Matching a required effective electron mass within a set of crystals of space group C2

Calculations with PBEsol in VASP 6.6.1 are used to find, among 13 crystals of space group C2, one whose effective electron mass equals 0.29 mₑ within 0.02 mₑ. One candidate is calculated at a time. Each candidate's minimum direct gap has already been calculated. The values are given in the table below.

```
candidate   minimum direct gap (eV)
Ge3Sn3N8                       0.67
Pb3P2O8                        3.73
HfSi2Ge3N8                     1.85
K6HS2Cl                        2.24
Ga3In2P5                       1.22
HfSnSe2S2                      1.09
SnC2O6                         3.24
Ga3In5Se8                      0.61
Sc4N3F3                        2.12
Li6HS2Cl                       3.80
Na6HS2Cl                       2.64
MgZn4CdS6                      1.99
Sn3CO8                         1.77
```

The choice of candidate is guided by earlier results for crystals of space group C2: where the minimum direct gap is larger, the effective electron mass is mostly larger as well.

For Sc4N3F3, the first crystal calculated, the effective electron mass is 1.84 mₑ. To bring the result down, a crystal with a smaller minimum direct gap is chosen, namely Ga3In5Se8 at 0.61 eV, and it yields 0.29 mₑ. As the result falls within the tolerance, this crystal is the one the search was for.